# Target volume per atom of ZrMo2O8 (C2/m): determination of the required strain along [001] under uniaxial stress

The strain along [001] under uniaxial stress at which the volume per atom of ZrMo2O8 (C2/m) reaches 14.44 Å³ within 0.02 Å³ is sought. It is determined by PET-MAD-S 1.6+D3(BJ) calculations with UPET 0.3.1. Only -1.6, -0.8, 0, +0.8 and +1.6 % are supported as settings for new runs.

Starting at 0 %, the result is 14.60 Å³.
It is known that stretching a crystal usually gives it more volume. With the current value too high, -0.8 % was therefore chosen next, and 14.53 Å³ was obtained.
A straight line through the last two runs reaches the target at about -1.83 %. The nearest available setting is -1.6 %, which gives 14.43 Å³.
The target of 14.44 Å³ is thus met within the tolerance, and the search is concluded after three runs.